Calculations with PBE in Quantum ESPRESSO, done for one candidate at a time, are used to find which of 12 crystals of four elements has a longitudinal speed of sound of 5.6 km/s, within 0.2 km/s.

The following table lists the known mean atomic mass of every candidate.

```
candidate,structure,mean atomic mass (u)
MgZnCdS3,P3m1,50
TiTaCN,P4/mmm,64
SrHf2PbO6,P4/mmm,75
BaSrTeO,P4/mmm,92
Al3BAs2P2,Pmm2,38
NaLaBiI,P4/mmm,124
MgZn2CdO4,Amm2,41
CaTi2PbO6,Pmm2,44
Sc2AlInO6,R3,33
ScGaIn2O6,R3,44
K4AgAuSb2,C2/m,88
SiGeN2O,P2_1,29
```

Earlier results for crystals of four elements show that those with a higher mean atomic mass mostly have a lower longitudinal speed of sound. This guides the choice of candidates.

First comes Sc2AlInO6, whose longitudinal speed of sound comes out as 7.6 km/s.

The next candidate, TiTaCN, has a higher mean atomic mass (64 u), as the last result was too high. It gives 7.4 km/s.

With the value above the target, BaSrTeO is tried next for its higher mean atomic mass of 92 u. The result is 3.9 km/s.

Next is SrHf2PbO6, with a mean atomic mass of 75 u, closest among the remaining candidates to the estimate of 78 u from a straight line through the last two results. It gives 5.7 km/s.

The target of 5.6 km/s is met within the tolerance by this crystal, and no further candidates are needed.